Among 11 crystals of three elements, I look for a mean nearest-neighbour distance of 2.4327 Å within 0.0300 Å. Each candidate is calculated in turn with PBE in VASP. The following table lists the mean atomic mass of all candidates, which is known beforehand.

```
candidate  structure  mean atomic mass (u)
YInAu2       Heusler                 149.4
KHgBr3           R3c                  95.9
Ga3SbP2         P3m1                  65.5
ScCoSi          Pnma                  44.0
MnAlGe        P4/nmm                  51.5
Al2Cu3Ag3       R-3m                  71.0
Si6Ge5C         P3m1                  45.3
AuAsO2          P4mm                  76.0
Au3AsSe4       I-42m                 122.7
FeAuTe2        P-3m1                 127.0
Ba3SrBi2        Immm                 152.9
```

Among crystals of three elements, a higher mean atomic mass has mostly gone with a larger mean nearest-neighbour distance in earlier results, and I rely on this to choose among the candidates. I begin with Si6Ge5C and find a mean nearest-neighbour distance of 2.2893 Å. Since the value is too low, the next candidate should have a higher mean atomic mass. I take Ga3SbP2 (65.5 u), which yields 2.4283 Å. I therefore take this crystal as the one I was looking for, since its result meets the target within the tolerance. In total I made two runs.